# ZnNi (P4/mmm): finding the biaxial strain in the (001) plane that gives a chosen Fermi velocity

This section determines the biaxial strain in the (001) plane at which ZnNi (P4/mmm) attains a Fermi velocity of 7.11 ×10⁵ m/s, with a tolerance of 0.08 ×10⁵ m/s. All runs use LDA in FLEUR. The crystal structures had been relaxed beforehand with a different method, PBEsol. Only the settings 0, +1, +2 and +3 % can be computed.

The first run, at 0 %, gives 7.29 ×10⁵ m/s. The opening run sat at one end of the range of settings. Its value is too high. This leaves only the settings on one side. The search continues with +1 %, which yields 7.09 ×10⁵ m/s. This meets the target of 7.11 ×10⁵ m/s within the tolerance. The search stops after two runs.